The problem is to find which of 14 crystals that contain tin has a formation energy of -0.423 eV/atom, within 0.020 eV/atom. The formation energy is calculated with PBE+D3(BJ) in VASP, for one candidate at a time. The table below lists the mean nearest-neighbour distance of the candidates, as obtained in earlier calculations.

| candidate | mean nearest-neighbour distance (Å) |
|---|---|
| Mo3SnS8 (P-6m2) | 2.45 |
| WSn3S8 (Imm2) | 2.52 |
| SnS2 (Imma) | 2.52 |
| NbSnS4 (P2/m) | 2.49 |
| TiSnS4 (P2/m) | 2.47 |
| HfPtSnSe6 (P3m1) | 2.64 |
| GeSn2Se4S2 (Cm) | 2.58 |
| ZrSnTe2Se2 (Pm) | 2.75 |
| W2SnS6 (P3m1) | 2.47 |
| HgSnSe2 (Cm) | 2.66 |
| HfSn2Se5S (Cm) | 2.65 |
| GeSnSb4Se8 (Cm) | 2.78 |
| WMo2SnSe8 (P-6m2) | 2.60 |
| CaSnO2 (P4mm) | 2.22 |

For crystals that contain tin, earlier results indicate that the formation energy is mostly higher where the mean nearest-neighbour distance is larger. The choice of candidate is guided accordingly.

1. The first calculation, for HgSnSe2, yields a formation energy of -0.252 eV/atom.
2. As the result is too high, we proceed to WMo2SnSe8, whose mean nearest-neighbour distance of 2.60 Å is smaller. The calculation gives -0.434 eV/atom.

The result matches the target of -0.423 eV/atom within the tolerance, so this is the crystal we were looking for.